We want to find the strain along [001] under uniaxial stress at which SrSnO3 (I4/mcm) has a volume per atom of 13.886 Å³, to within 0.006 Å³, using PET-OMat-S calculations in UPET. Calculations are available only at the following settings: 0, +0.75, +1.5 and +2.25 %.

A first calculation at 0 % yields 13.761 Å³. With the result too low, we can rely on a simple physical fact: stretching a crystal usually gives it more volume. The setting that this suggests next is +0.75 %, and it gives 13.803 Å³. A linear estimate from the last two points puts the target near +2.23 %, so we run at +2.25 %, the closest setting, and obtain 13.890 Å³. The result lies within the tolerance of the target value, so no further runs are needed.